**Screening crystals that contain bismuth by band gap**

The question was which of 8 crystals that contain bismuth reaches a band gap of 1.4 eV within 0.1 eV, and we answered it by calculating one candidate at a time with TPSS in VASP 6.6.1. The geometries used here come from earlier relaxations with r2SCAN+rVV10. The table gives the known mean atomic mass of every candidate.

| candidate | mean atomic mass (u) |
|---|---|
| TaPb2BiO6 (Pmm2) | 90 |
| SnBiBr (P3m1) | 136 |
| Ge3Bi2Te4Se2 (R3m) | 119 |
| TaSn2BiO6 (Pmm2) | 72 |
| GeBiSbTe4 (R3m) | 131 |
| Ca2TaBiO6 (Pmm2) | 57 |
| GeBi2Se4 (R3m) | 115 |
| Sr2TaBiO6 (Pmm2) | 66 |

Since crystals that contain bismuth with a higher mean atomic mass have mostly shown a smaller band gap in earlier results, the candidates are chosen with this in mind. The search began with SnBiBr, with a result of 0.0 eV. Since the result is too low, we chose TaPb2BiO6, whose mean atomic mass is lower at 90 u, and obtained 1.4 eV. With this the target of 1.4 eV is met within the tolerance, and this crystal is the answer.